The pressure at which Ni2SiGe (Heusler) reaches a desired density

To find where the density of Ni2SiGe (Heusler) comes to 8.34 g/cm³, within 0.02 g/cm³, we vary the pressure and calculate each setting with LDA in GPAW. Only the settings 0, 4, 8 and 12 GPa are available for calculation.

The first run, at 0 GPa, gives 7.87 g/cm³.

The value so far is too low. Since pressure raises the density, the next run moves to 4 GPa, which gives 8.04 g/cm³.

A linear estimate from the last two results points to about 11.1 GPa. We run the closest setting, 12 GPa, and get 8.33 g/cm³.

This one is within the tolerance, and the search finishes.